Pressure as a handle on the linear thermal expansion coefficient at 300 K of TaAs (I4_1md)

At which pressure does the linear thermal expansion coefficient at 300 K of TaAs (I4_1md) reach 4.62 ×10⁻⁶/K, to within 0.07 ×10⁻⁶/K? We answer this with PBEsol calculations in VASP. Runs are possible only at the following settings: 0, 4, 8 and 12 GPa.

The first run, at 0 GPa, gives 6.01 ×10⁻⁶/K. Since the first run already used a setting at the edge of the range and gave too high a value, only one direction is left. The run with 8 GPa gives 5.05 ×10⁻⁶/K.

A straight line through the two latest results hits the target at about 11.6 GPa. The closest setting is 12 GPa, with a result of 4.63 ×10⁻⁶/K. This meets the target of 4.62 ×10⁻⁶/K within the tolerance, so no further runs are needed. In total the search took three runs.

Here is the full list of runs, kept in the order in which they were made.

| pressure (GPa) | linear thermal expansion at 300 K (×10⁻⁶/K) |
|---|---|
| 0 | 6.01 |
| 8 | 5.05 |
| 12 | 4.63 |